We search 13 crystals that contain silicon for a mean nearest-neighbour distance of 1.47 Å, within 0.02 Å, calculating one candidate at a time with PBEsol in VASP. Each candidate's mean atomic mass is known already. These values are listed below.

\begin{tabular}{lrr}
\hline
candidate & structure & mean atomic mass (u) \\
\hline
Ru3Mo3SiGe2 & P-6 & 84.93 \\
Si4Ge5Sn & I-4 & 59.42 \\
Ti2SiGe & P2/m & 49.11 \\
PdSi & zinc blende & 67.25 \\
WSiC2O8 & Pm & 30.33 \\
Si3Ge2PbC2 & Pm & 57.59 \\
AlAgSiTe2Se2 & C2 & 82.30 \\
Rb4SiO4 & P-1 & 48.22 \\
CoSi & P2\_13 & 43.51 \\
Ir4SiGe3 & Pm & 126.86 \\
CoNiSi4 & P4/nmm & 38.33 \\
ScNbSiGeTe8 & Cm & 104.95 \\
W2MoSi5Ge & C2 & 75.19 \\
\hline
\end{tabular}

Earlier results for crystals that contain silicon show that those with a higher mean atomic mass mostly have a larger mean nearest-neighbour distance, and we use this to guide the choice of the next candidate.

1. The search starts with Ir4SiGe3, for which the result is 2.46 Å.
2. The result is too high, so we pick CoNiSi4, which has a lower mean atomic mass of 38.33 u. Its calculation gives 2.29 Å.
3. Since the result is above the target, we turn to a crystal with a lower mean atomic mass, namely WSiC2O8 (30.33 u). It gives 1.48 Å.

We have therefore found the crystal in question and can stop here.